Question: which of 13 crystals with the rutile structure has a lattice parameter a of 6.84 Å, within 0.09 Å? The lattice parameter a is calculated with MACE-MPA-0 in MACE, one candidate at a time. The mean atomic mass of each candidate is already known:

```
candidate	mean atomic mass (u)
SiO2	20.03
SnO2	50.24
SnSe2	92.22
GeS2	45.58
TaO2	70.98
FeCl2	42.25
V2N	38.63
CaBr2	66.63
SnS2	60.94
PbCl2	92.70
VS2	38.35
RhO2	44.97
TeO2	53.20
```

The choice uses a trend from earlier results for crystals with the rutile structure: where the mean atomic mass is higher, the lattice parameter a is mostly larger. For TaO2, the first candidate, the lattice parameter a is 4.97 Å. Since the value is too low, the next candidate has a higher mean atomic mass: PbCl2, with 92.70 u. Result: 6.80 Å. The search is over: this is the crystal sought. Total: two runs.